# Setting the biaxial strain in the (100) plane to match a wanted mean nearest-neighbour distance for NbGaPb2O6 (P4/mmm)

This search looks for the biaxial strain in the (100) plane that brings the mean nearest-neighbour distance of NbGaPb2O6 (P4/mmm) to 2.103 Å within 0.001 Å, using VASP 6.6.1 with PBEsol. Calculations are possible at -0.5, 0, +0.5 and +1 %, and at no other settings.

We start at 0 % and get 2.109 Å.

Running -0.5 % next gives 2.103 Å. This setting was chosen because the value was too high and stretching a crystal usually moves its atoms apart.

Since the value is within the tolerance, the workflow stops at this point.